Tuning the density of WN (I4/mmm) by biaxial strain in the (001) plane

For WN (I4/mmm), the density should reach 13.256 g/cm³, give or take 0.010 g/cm³. The setting varied is the biaxial strain in the (001) plane, and each run uses PBE in VASP. Runs are available only at the following settings: -1.2, 0, +1.2 and +2.4 %.

Starting at 0 %, the calculation gives 13.360 g/cm³. At this point the value is too high. We know that stretching a crystal usually lowers its density. Following that, the next choice is +2.4 %, and the result is 13.175 g/cm³.

The last two runs, joined by a straight line, give an estimate of about +1.3 %. The next run therefore goes to +1.2 %, the nearest available setting, giving 13.258 g/cm³. That is within the tolerance of the target, so the search ends after three runs in total.